**Finding the biaxial strain in the (110) plane at which GaN (zinc blende) reaches a target minimum direct gap**

In this exercise, we look for the biaxial strain in the (110) plane at which GaN (zinc blende) has a minimum direct gap of 3.0 eV, to within 0.1 eV. The calculations use HSE12s in the unnamed code. All calculations start from structures relaxed beforehand with r2SCAN. The available runs cover -1.2, 0, +1.2 and +2.4 %, and no other settings.

We start at −1.2 % and get 3.3 eV. With +1.2 %, the next run gives 3.0 eV. This is the only direction left, because the first run used the last setting at one end of the range and its value was too high. We are within the tolerance now, so the search stops here after two runs.